The question is which of 12 crystals of space group Cm that contain phosphorus has an estimated Vickers hardness of 5.3 GPa, within 0.1 GPa. The estimated Vickers hardness is calculated for one candidate at a time with GFN1-xTB in tblite 0.8.0. Here are the values of volume per atom for the candidates, all from earlier calculations:

```
candidate      volume per atom (Å³)
Al4In4P7N                      22.6
Al4Ga4As5PN2                   19.5
Al3Ga2InP6                     22.4
B5P4N                          10.6
Ga3In3AsP5                     24.2
AlGa4InAs5P                    23.6
Al2Ga4SbAs2P3                  23.3
AlGaInP3                       23.1
Ga6SbAsP4                      23.7
AlGa2In3P6                     23.9
In6SbAsP4                      27.8
Al6SbAsP4                      21.8
```

Among crystals of space group Cm that contain phosphorus, earlier results indicate that a larger volume per atom usually goes with a lower estimated Vickers hardness. That trend is used to guide the search.

The search begins with AlGaInP3, for which the estimated Vickers hardness is 5.1 GPa. That is too low, so the next candidate should have a volume per atom that is smaller: Al4In4P7N, with 22.6 Å³. It gives 4.4 GPa. For Al4In4P7N the value went the wrong way despite the rule of thumb, which shows that the volume per atom alone does not decide the outcome. Even so, the search goes on. As the result lies below the target, the search continues with Al6SbAsP4, where the volume per atom is smaller at 21.8 Å³, and obtains 5.0 GPa. Being too low, this calls for a candidate with a volume per atom that is smaller. Al4Ga4As5PN2, at 19.5 Å³, gives 5.2 GPa. This crystal fits the requirement, so no further candidates need to be checked.